Which of 9 crystals that contain cadmium has a mean nearest-neighbour distance of 2.58 Å, within 0.03 Å? I calculate the mean nearest-neighbour distance with PBE in Quantum ESPRESSO, one candidate at a time. I do not need to calculate the mean atomic mass. It is known for all candidates and listed here.

| candidate | structure | mean atomic mass (u) |
|---|---|---|
| HfCdO3 | R32 | 68 |
| Cd3Br2Cl2F2 | Fmmm | 67 |
| Mg3ZnCdO5 | Cm | 33 |
| ZnCd2SeS2 | Imm2 | 72 |
| Mg2CdAg3 | P-3m1 | 81 |
| CdSnSeS | P4/mmm | 86 |
| Cd7Te2Se2S3 | Imm2 | 93 |
| ZnCdTe2 | I-42d | 108 |
| Cd5Te3Se2 | I-4m2 | 110 |

I choose the next candidate using a trend from earlier results: in crystals that contain cadmium, a higher mean atomic mass mostly comes with a larger mean nearest-neighbour distance.

For Mg2CdAg3, the first crystal I calculate, the result is 2.86 Å. The result lies above the target. Next I take Cd3Br2Cl2F2, with a lower mean atomic mass of 67 u, and obtain 2.40 Å. A straight line through the last two results puts the target at a mean atomic mass of about 72 u. Of the crystals left, ZnCd2SeS2 comes nearest, with 72 u, and it gives 2.50 Å. After three runs, I end the search here. Going by the results so far and the rule I used to choose candidates, the crystal I am looking for should have a mean atomic mass between 72 u and 81 u. None of the crystals I have not yet tried falls in that range. The closest I came was ZnCd2SeS2, with 2.50 Å.